Here we search 15 crystals that contain boron for one with a formation energy of 0.266 eV/atom, with a tolerance of 0.050 eV/atom. Each step is a PBEsol calculation in VASP 6.6.1 for a single candidate.

The table below gives the mean atomic mass of each candidate, which we know beforehand.

| candidate | structure | mean atomic mass (u) |
|---|---|---|
| Mo3B | Cmcm | 74.7 |
| TaNb2B6 | R-3m | 48.0 |
| Nb2B | I4/mcm | 65.5 |
| B3P2N | Imm2 | 18.1 |
| Al3B2As3P2 | Imm2 | 38.9 |
| FePt3B4 | Pm | 85.5 |
| GaInBSb3 | Imm2 | 93.4 |
| Al2BAs3 | P3m1 | 48.3 |
| Sc3Al2BN6 | Amm2 | 23.6 |
| B5As2N3 | Imm2 | 24.6 |
| MnFe2PtB4 | Pm | 50.6 |
| GaBN2 | R3m | 27.1 |
| ScBSe3 | I-4m2 | 58.5 |
| Ti4BS2N | P-3m1 | 35.1 |
| ScAl3B2N6 | Cm | 19.3 |

When we look at earlier results for crystals that contain boron, a higher mean atomic mass tends to go with a higher formation energy. That gives us a sensible way to choose. Starting with FePt3B4, we get a formation energy of -0.065 eV/atom. We are below the target, so we go to GaInBSb3, whose mean atomic mass of 93.4 u is higher. This gives 0.236 eV/atom. This is within the tolerance of the target, so this crystal is the one we were looking for.